## A crystal with a set volume per atom, chosen from crystals that contain titanium

Which of 11 crystals that contain titanium has a volume per atom of 9.857 Å³, within 0.200 Å³? The volume per atom is calculated with TPSS in VASP, one candidate at a time. For every candidate, the mean atomic mass is known in advance. The values are as follows.

```
candidate    structure  mean atomic mass (u)
Sr2HfTiO6        Fm-3m                 49.76
SrCaTi2O6        I-42m                 31.94
ZrTiPb2O6        Fm-3m                 64.95
Hf2TiPb3O9          Pm                 78.03
TiH           P4_2/mmc                 24.44
CaTi2PbO6        I-42m                 43.90
Ti3Ga         P6_3/mmc                 53.33
TiSi              Cmmm                 37.98
SrTi3O6            R32                 32.72
Ti3Zn       Cu3Au type                 52.25
TiOs         CsCl type                119.05
```

In earlier results for crystals that contain titanium, a larger volume per atom is mostly found together with a higher mean atomic mass. This helps in picking the next candidate.

The first candidate is SrCaTi2O6, and its volume per atom comes out as 11.734 Å³. The result lies above the target. The next candidate therefore has a lower mean atomic mass: TiH, at 24.44 u, which gives 9.803 Å³. The search ends here, as this crystal is the one that was looked for.